**Target minimum direct gap within a set of crystals that contain barium**

Among 9 crystals that contain barium, one is sought whose minimum direct gap equals 5.61 eV to within 0.20 eV. Calculations with HISS in the unnamed code are made for a single candidate at a time. Note on method: the structures were relaxed with r2SCAN ahead of, and independently of, the calculations reported here. The candidates, with their previously known mean atomic masses, are these:

```
candidate           mean atomic mass (u)
BaZn2As2 (I4/mmm)                     84
Ba2ZrSnO6 (Fm-3m)                     58
BaNa2SiTe4 (I-42m)                    90
BaYSe2F (P4/mmm)                      81
BaNa2SiS4 (I-42m)                     42
Ba2HfTiO6 (P4mm)                      60
Ba2TiSnO6 (P4mm)                      54
BaNa2SiSe4 (I-42m)                    66
BaSrCa2Sb2O (I4mm)                    81
```

In earlier work on crystals that contain barium, those with a higher mean atomic mass were mostly found to have a smaller minimum direct gap. Candidates are picked with this in mind.

1. A first calculation, for BaNa2SiTe4, returns 2.02 eV.
2. The value falls short of the target, so the next candidate should have a lower mean atomic mass. Ba2HfTiO6, at 60 u, gives 4.87 eV.
3. A straight line through the two most recent results gives an estimated mean atomic mass of 52 u for the target. Ba2TiSnO6, whose mean atomic mass of 54 u is the nearest available, gives 5.55 eV.

This is the crystal that was sought, and the search ends here.